For 12 sheets that contain germanium, the question is which one has an effective electron mass of 0.76 mₑ, give or take 0.02 mₑ. The effective electron mass of each candidate is calculated in turn with PBE in GPAW.

Each candidate's band gap comes from earlier calculations and is shown in the following table.

| candidate | band gap (eV) |
|---|---|
| Ge2SnSb6Te6Se6 | 0.5 |
| GeF4 | 4.2 |
| GeSn2Sb6Te6Se6 | 0.4 |
| GeSn2Se3S3 | 0.7 |
| InGe2SbS5 | 0.9 |
| InGeSbTe4 | 0.4 |
| Ge6SnPbSe5S3 | 1.0 |
| Ge5Sn3Se5S3 | 0.8 |
| InGeBiS4 | 0.3 |
| Ge3PbSe4 | 1.2 |
| Ge6Sn2Se5S3 | 1.1 |
| ScGeSbTe4 | 0.7 |

Guided by earlier results for sheets that contain germanium, the search assumes that a larger band gap mostly means a larger effective electron mass.

1. A first calculation for Ge6Sn2Se5S3 yields an effective electron mass of 0.24 mₑ.
2. Since the value is below the target, a candidate with a larger band gap is chosen: GeF4, at 4.2 eV. Its result is 0.75 mₑ.

The target of 0.76 mₑ is met by GeF4, at 0.75 mₑ, and the search ends after two runs.